At which pressure does the lattice parameter a of CrSi2 (P6_222) reach 4.347 Å, within 0.002 Å? Calculations with PET-OMAD-S in UPET 0.3.1 answer this. The available runs use 0, 1.5, 3 and 4.5 GPa, and nothing lies in between.

The first run, at 0 GPa, gives 4.368 Å. So far the value is too high. We know that pressure usually shortens the lattice parameters. This points to 3 GPa as the next setting, and it yields 4.346 Å. With this value inside the tolerance, no further run is needed. The runs suggest, by interpolation, that exactly 4.347 Å lies at about 2.86 GPa.